Problem: find the strain along a shortest lattice vector under uniaxial stress for which the ionisation energy of Pt3SnSe6S2 (single layer) is 5.51 eV, within 0.01 eV. Method: calculations with PBE, carried out in Quantum ESPRESSO 7.5. Keep in mind that the crystal can be computed at -1.6, -0.8, 0, +0.8 and +1.6 % only.

The first run, at 0 %, gives 5.46 eV. The value lies below the target, but from one run we cannot tell which way to move. A run at +0.8 % gives 5.51 eV. The search is therefore complete after two runs, with the result within the tolerance.